I looked for the share of Ge replaced by C that brings the mean nearest-neighbour distance of Si4Ge3Sn (P3m1) to 2.14 Å, within 0.02 Å, using GFN1-xTB in tblite and trying one setting after another. I should add that I can only run the calculations at 0, 33.3, 66.7, 83.3 and 100 % and at nothing in between.

My starting point was 83.3 %, and the result there was 2.03 Å. This was below the target, but with only one run I could not tell which direction to take, so I tried 66.7 % next and got 2.10 Å. The change was in the right direction, only too small, so I moved further to 0 %. That gave 2.47 Å. Because the target falls between the values at 0 % and 66.7 %, the obvious next setting was 33.3 %, which gave 2.22 Å. No setting reached the target in the end. 33.3 % and 66.7 % are neighbours among the available settings, and 2.14 Å lies between their results, yet neither result falls within the tolerance. The closer of the two is 66.7 %, with 2.10 Å, and a straight line between them reaches the target at about 56 %.